### Selecting from crystals of three elements by effective electron mass

The search covers 10 crystals of three elements and looks for an effective electron mass of 0.566 mₑ ± 0.020 mₑ. Each candidate gets its own revTPSS calculation in VASP 6.6.1.

The band gap of each candidate is known from earlier calculations and appears below.

```
candidate,band gap (eV)
Sc3GaN4 (P-43m),1.93
Al3InO6 (R3),3.58
Y2CdSe4 (P3m1),0.66
AlInP2 (P-4m2),1.58
NbFeSb (half-Heusler),0.58
Al3Sb2As (P3m1),0.62
Ca2Ta2O7 (Fd-3m),2.36
Y2CdS4 (spinel),1.23
ScAgO2 (P6_3/mmc),2.17
Be4Te3Se (P-43m),2.00
```

Earlier results for crystals of three elements show a trend: the band gaps and effective electron masses mostly rise together. This trend steers the choice of the next candidate.

For Al3Sb2As, the first candidate, the calculation gives 0.121 mₑ.

That is too low, so the next candidate has a larger band gap: Ca2Ta2O7, at 2.36 eV. It gives 0.710 mₑ.

A linear estimate points to a band gap of roughly 1.93 eV. The closest remaining candidate is Sc3GaN4, with 1.93 eV. It yields 0.337 mₑ.

By a straight line through the last two results, the target lies near a band gap of 2.19 eV. Closest among those left is ScAgO2 with 2.17 eV, and it gives 0.555 mₑ.

That is within the tolerance, so this crystal is the one sought. The search stops here.